At what biaxial strain in the (0001) plane does the mean nearest-neighbour distance of Si3Ge (R3m) equal 2.348 Å to within 0.001 Å? This is determined by LDA calculations in CP2K. Calculations are available only at the following settings: -1.5, -0.75, 0, +0.75 and +1.5 %.

Starting at 0 %, the result is 2.341 Å. It is known that stretching a crystal usually moves its atoms apart. With the present value too low, the next run uses +1.5 % and gives 2.353 Å. The linear estimate based on the last two runs is +0.87 %. At +0.75 %, the nearest setting available, the result is 2.348 Å. With this result the target of 2.348 Å is reached within the tolerance, and the search stops.